Step by step: choosing the biaxial strain in the (10-10) plane for a wanted band gap in AlN (wurtzite)

Using LDA in Quantum ESPRESSO, we will search for the biaxial strain in the (10-10) plane at which the band gap of AlN (wurtzite) comes to 4.355 eV, allowing a deviation of 0.010 eV. In this tutorial, the only settings we can run are -0.8, 0, +0.8 and +1.6 %.

As a first run, we take 0 %. This gives 4.494 eV. Since the result is too high and a single run cannot show the direction, we try +0.8 % next, which gives 4.429 eV.

Using a straight line through the two latest results, the estimate is about +1.71 %. The closest setting we can use is +1.6 %, and it yields 4.357 eV. This result is close enough to the target of 4.355 eV, and the search stops here after three runs.